The search covers 16 crystals that contain oxygen. Mean nearest-neighbour distance is calculated successively with PET-OMat-S in UPET until a value within 0.0200 Å of 2.1911 Å is found.

Each candidate is listed with its known mean atomic mass.

| candidate | structure | mean atomic mass (u) |
|---|---|---|
| MgCd2O3 | P-3m1 | 49.52 |
| Li2CuWMoO8 | P1 | 37.32 |
| CaNbCrPbO6 | F-43m | 48.82 |
| HfSiO4 | Cmmm | 45.10 |
| LaNiAsO | P4/nmm | 72.13 |
| YScTa2O8 | P2 | 51.98 |
| BaZr2PbO6 | Pmm2 | 62.30 |
| TiSi3O8 | Immm | 21.68 |
| Zn2CdCuO4 | P3m1 | 46.34 |
| La2TiFeO6 | Fm-3m | 47.75 |
| ScHf2AgO6 | I-42m | 60.58 |
| HfTiO4 | P-42_1m | 48.39 |
| BaHfCr2O7 | Imma | 48.35 |
| CdO | zinc blende | 64.20 |
| Ca3FeCu2O6 | P4/mmm | 33.26 |
| Sr2HfMnO6 | P4/mmm | 50.47 |

The choice of the next candidate follows a trend seen in earlier results for crystals that contain oxygen: a higher mean atomic mass mostly comes with a larger mean nearest-neighbour distance.

First calculated: YScTa2O8, with a mean nearest-neighbour distance of 1.9811 Å.

The value is too low. LaNiAsO, whose mean atomic mass is higher at 72.13 u, is calculated next and gives 2.3711 Å.

Fitting a straight line to the last two points gives a mean atomic mass of about 62.83 u. BaZr2PbO6, at 62.30 u, is the nearest match left. It yields 2.1880 Å.

The result matches 2.1911 Å, so this crystal is the one sought. The search ends after three runs.